## Volume per atom of Si7Sn (Pm) as a function of biaxial strain in the (100) plane

The question is: what biaxial strain in the (100) plane brings the volume per atom of Si7Sn (Pm) to 22.04 Å³, to within 0.04 Å³? The calculations use PET-OMat-S in UPET. Only the following settings can be used in a run: -0.75, 0, +0.75 and +1.5 %.

Run 1 is at +1.5 % and gives 22.61 Å³. The next run uses +0.75 % and gives 22.33 Å³. This choice follows from two facts: the value so far is too high, and stretching a crystal usually gives it more volume. The linear estimate from the last two runs is about −0.03 %. At 0 %, the nearest available setting, the result is 22.06 Å³. This result is within the tolerance, and the search ends after three runs.